The question addressed here is at which pressure the elastic constant C44 of Al (fcc) reaches 38.17 GPa, within 1.00 GPa, and it is answered by PBE calculations in VASP 6.6.1. Calculations are available only at 0, 2.5, 5 and 10 GPa, so the answer can be given only in terms of these settings.

A first calculation at 0 GPa gives a value of 36.10 GPa. The opening run used a setting at the limit of the range, and its value turned out to be too low. This left only one side of the range open, so the search moved on to 5 GPa, where the value was 47.89 GPa. The target is now enclosed by the runs at 0 GPa and 5 GPa, so the next calculation is made at 2.5 GPa, in between, and it returns 42.02 GPa. The search ends without a setting that meets the tolerance. The target of 38.17 GPa lies between the results at the neighbouring settings 0 GPa and 2.5 GPa, yet neither comes close enough, the nearer being 0 GPa with 36.10 GPa. A straight line between the two results would reach the target at about 0.9 GPa.